At which thickness of a film with (110) faces does YScN2 (P4/mmm) reach an electron affinity of 3.03 eV, within 0.02 eV? We answer this with PBE calculations in VASP. All crystal structures used here come from an earlier relaxation with PBEsol. Only the settings 4.7, 7, 9.4 and 11.7 Å are available for runs.

A first run at 4.7 Å returns 2.40 eV. Because the first run already sat at one end of the range and came out too low, the search can only move to one side. With 9.4 Å, the result is 3.03 eV. Since this falls within the tolerance, no further run is needed.